To find a crystal among 11 crystals that contain indium whose band gap is 2.952 eV, within 0.100 eV, we run r2SCAN calculations in VASP for one candidate at a time. Before these calculations, all structures were relaxed with PBEsol. The following table gives the known mean atomic mass for every candidate.

| candidate | structure | mean atomic mass (u) |
|---|---|---|
| La2ScInO6 | P2_1/c | 53 |
| Lu2GaInO6 | P-6m2 | 63 |
| Al4GaInN6 | Cm | 31 |
| In2BP3 | I-4m2 | 56 |
| Sc5In3N8 | Cmm2 | 43 |
| In3Ag6Au5 | P3m1 | 141 |
| LiIn5Te8 | C2 | 114 |
| AlIn2P3 | Cm | 58 |
| ScInO3 | R32 | 42 |
| InCo2As | P2_1 | 77 |
| Ga2InP3 | C222_1 | 58 |

Earlier results for crystals that contain indium show that those with a higher mean atomic mass mostly have a smaller band gap. This guides the choice of the next candidate.

Starting with In2BP3, we obtain 0.476 eV.

The value lies below the target, so the next candidate should have a lower mean atomic mass. We choose Al4GaInN6 (31 u) and obtain 2.908 eV.

It matches the target of 2.952 eV, and the search stops with this crystal.